This section looks at the Fermi velocity of ZrTiN2 (R-3m). We look for the strain along [11-20] under uniaxial stress where it equals 6.775 ×10⁵ m/s, within 0.002 ×10⁵ m/s. All runs use PBEsol in SIESTA 5.4.2. Before these calculations, the structures had been relaxed with a different method, PBE. Only the following settings are possible for the runs: -3.6, -2.4, -1.2 and 0 %.

The first run is at 0 %. It gives 6.694 ×10⁵ m/s. The search started at one end of the range, and the result was too low. That leaves only the settings on one side. I chose −2.4 % for the next run. The result was 6.769 ×10⁵ m/s. We moved in the right direction but did not reach the target. So we continue to −3.6 %. The result is 6.774 ×10⁵ m/s. This result is within the tolerance. The search took three runs in total.